The question was at which biaxial strain in the (110) plane TiAlIrRu (P4mm) would have a minimum optical phonon frequency of 134.9 cm⁻¹, to within 1.0 cm⁻¹. Calculations with PBEsol in VASP 6.6.1 were used to answer it. Runs were possible only at the settings 0, +1.2, +2.4 and +3.6 %, so the calculations were limited to these values.

At 0 %, the first calculation gave 144.8 cm⁻¹.
With the first result too high at the outermost setting, only one direction was left to search. I then ran +2.4 %, and it gave 125.7 cm⁻¹.
From a straight line through the two most recent runs, the target lay at about +1.2 %. The next run was made at +1.2 %, the nearest available setting, and gave 135.2 cm⁻¹.
This was within the tolerance of the target, so the search ended.

The table below gives every run that was made, in the order in which it was done.

```
strain (%),min. optical phonon at Γ (cm⁻¹)
0,144.8
2.4,125.7
1.2,135.2
```